Worked exercise: using PBEsol in VASP 6.6.1, determine the pressure for which the lattice parameter c of Si2N2O (Cmc2_1) equals 4.7698 Å to within 0.0080 Å. The settings at which a run can be made are 0, 4, 8 and 12 GPa, and none besides.

We begin at 0 GPa and obtain 4.8677 Å. It is known that pressure usually shortens the lattice parameters. With the present result too high, that points us towards 4 GPa, and the calculation there gives 4.8171 Å.

Drawing a straight line through the two most recent results, we expect the target near 7.7 GPa. We therefore run at 8 GPa, the closest setting to hand, and obtain 4.7657 Å. That result is close enough to the target of 4.7698 Å, and the search ends after three runs.